The ionisation energy of AlGaO3 (R-3) was to be brought to 6.619 eV, within 0.001 eV, by choosing the thickness of a film with (0001) faces. Each run used PBE+D3 in GPAW. All structures were taken from prior relaxations with PBE. Runs were possible only at 4.5, 8.9, 13.4 and 17.9 Å.

The search started at 13.4 Å, which gave 6.622 eV. The value was above the target. With a single run the direction was unknown, so a second run followed at 4.5 Å, giving 5.955 eV. The target lay between the results at 4.5 Å and 13.4 Å, so the next run was at 8.9 Å, between them. It gave 6.619 eV. This was within the tolerance, and the search for 6.619 eV ended after three runs.